Using PET-MAD-S 1.6 in UPET, we look for the biaxial strain in the (0001) plane at which the density of Sc2InN3 (P-3m1) equals 5.849 g/cm³ to within 0.020 g/cm³. Keep in mind that calculations can be run only at -2.4, -1.2, 0, +1.2 and +2.4 %, so the answer has to be one of these settings.

The first run, at +2.4 %, gives 5.627 g/cm³.

The result so far is too low, and stretching a crystal usually lowers its density. On that basis the search continues with 0 %, which returns 5.839 g/cm³. The result lies within the tolerance, which completes the search after two runs.